Target: a volume per atom of 22.904 Å³, within 0.400 Å³, among 12 crystals that contain erbium. Method: PBE in VASP, one candidate per run. As a guide, the mean atomic mass of each candidate, already known, is listed in the following table.

```
candidate   structure  mean atomic mass (u)
ErFe4Sb12        Im-3                   109
ErNiCuSi2       I-4m2                    69
ErAl3Ni2       P6/mmm                    61
Er4Ni3B6         R-3m                    70
Er10Ga5Co        Fmm2                   130
ErNi6Sn6       P6/mmm                    95
Er4NiBiSb8       C2/m                   136
ErAl8Ni4       I4/mmm                    48
ErZn        CsCl type                   116
ErCo2P           Pnma                    79
Er3Ni6Si2       Im-3m                    83
Er2Mn6As5      I4/mmm                    80
```

Earlier results for crystals that contain erbium show that those with a higher mean atomic mass mostly have a larger volume per atom. This guides the choice of the next candidate. Starting with ErNiCuSi2, the calculated volume per atom is 15.396 Å³. The value is too low. We move to a higher mean atomic mass and take ErZn (116 u), which gives 22.994 Å³. The deviation is within the tolerance. The crystal sought has therefore been found after two runs.